To find a crystal with a product of resistivity and mean free path of 9.184 ×10⁻¹⁶ Ω m², within 0.300 ×10⁻¹⁶ Ω m², candidates from a set of 10 crystals of space group P4/mmm are calculated one by one. The calculations use r2SCAN in VASP.

For each candidate, the volume per atom is already known from previous calculations. These values are listed below.

```
candidate  volume per atom (Å³)
TiAg3                     17.12
PdRh                      14.36
TaNbP2                    16.13
RhIr                      14.02
AgAu2Sn                   19.38
TiNbRu2                   15.08
AuPt                      16.37
TaNbN2                    10.70
In2Rh                     21.20
CuAu                      14.56
```

The choice of candidates is guided by earlier results for crystals of space group P4/mmm. In these, a larger volume per atom has mostly come with a larger product of resistivity and mean free path.

The first candidate is RhIr, and its product of resistivity and mean free path comes out as 3.672 ×10⁻¹⁶ Ω m².

To bring the result up, the search picks a crystal with a larger volume per atom: AgAu2Sn (19.38 Å³). It gives 12.092 ×10⁻¹⁶ Ω m².

A linear estimate from the last two results places the target near a volume per atom of 17.53 Å³. The closest remaining candidate is TiAg3, at 17.12 Å³. It gives 9.366 ×10⁻¹⁶ Ω m².

The search stops here, since this crystal is the one that was looked for.